### Finding the pressure that gives MgZn2SnO4 (C2/m) a chosen volume per atom

Our target is a volume per atom of 11.7 Å³ for MgZn2SnO4 (C2/m), within 0.1 Å³. We vary the pressure and calculate each setting with PBE in GPAW. The answer has to come from a fixed set of settings, because runs are possible only at 0, 4, 8 and 12 GPa.

At 8 GPa, our first run yields 11.3 Å³. So far the result is too low. We know that pressure lowers the volume per atom. This points us to 0 GPa, and the run there gives 12.2 Å³. A straight line through the last two runs reaches the target at about 4.4 GPa. The nearest available setting is 4 GPa, which gives 11.7 Å³. We are now within the tolerance, so no further run is needed. The search takes three runs in total.

The following table gathers each of these runs in the sequence we performed them.

| pressure (GPa) | volume per atom (Å³) |
|---|---|
| 8 | 11.3 |
| 0 | 12.2 |
| 4 | 11.7 |